Aim: find the pressure at which ScPdSb (half-Heusler) has a lattice thermal conductivity at 300 K of 14.86 W/(m K) (tolerance 0.20 W/(m K)). Method: PET-OMAD-S, run in UPET 0.3.1. Calculations are limited to the settings 0, 1.5, 3 and 6 GPa.

Starting at 0 GPa gives 12.54 W/(m K).

A value below the target at the end of the range leaves only one direction open. The run with 1.5 GPa comes next and gives 13.64 W/(m K).

From a linear estimate the target lies at about 3.2 GPa. The run at 3 GPa, as near as is available, gives 14.75 W/(m K).

That meets the target of 14.86 W/(m K) within tolerance. No further runs needed.